Which thickness of a film with (11-20) faces gives LiCl (wurtzite) the wanted band gap

Target: a band gap of 7.166 eV ± 0.006 eV for LiCl (wurtzite), by adjusting the thickness of a film with (11-20) faces. Calculations: HSE06+D3(BJ), VASP. Structures come from an earlier relaxation with PBE. Runs are only possible at the settings 5.9, 7.9, 9.8 and 11.8 Å.

The first run, at 9.8 Å, gives 7.152 eV.

That is too low, and one run does not show which way to go, so a second run is made at 11.8 Å. It gives 7.166 eV. That is close enough to the target of 7.166 eV, and no further runs are needed.